To find the biaxial strain in the (001) plane at which Ta5NbN3 (Cm) has a volume per atom of 13.14 Å³ within 0.02 Å³, runs at several settings are calculated with PET-MAD-S 1.6 in UPET 0.3.1. Calculations are available only at -2, -1, 0, +1 and +2 %.

Starting at -1 %, the result is 13.26 Å³. So far the value is too high. It is known that stretching a crystal usually gives it more volume, and this points to -2 % as the next setting. The calculation there gives 13.15 Å³. The target is reached within the tolerance, and the search finishes here.